For MgZn4O5 (Cm), the volume per atom should reach 11.398 Å³, within 0.020 Å³. The task is to find the biaxial strain in the (100) plane at which this happens. Each run is a rigid-ion Morse calculation in LAMMPS. The set of possible settings is -3.6, -2.4, -1.2 and 0 %, and no others can be run.

A first run is made at -1.2 %. It gives 11.632 Å³. So far the result is too high. Since stretching a crystal usually gives it more volume, the next setting should be -3.6 %. The run with -3.6 % gives 11.389 Å³. This is within the tolerance. The search is complete. Interpolation between the runs suggests that 11.398 Å³ is reached exactly at about -3.51 %.